### Finding the pressure that gives HfS2 (CdI2 type) a chosen mean nearest-neighbour distance

rVV10 calculations in the unnamed code are used to find the pressure at which the mean nearest-neighbour distance of HfS2 (CdI2 type) equals 2.557 Å to within 0.002 Å. Runs are available at 0, 2, 4 and 8 GPa and at no other settings.

The search opens with a run at 0 GPa, which gives 2.569 Å.

The value obtained so far is too high. Since pressure usually brings the atoms closer together, the next run uses 2 GPa, which gives 2.557 Å.

With this result inside the tolerance, we stop after two runs.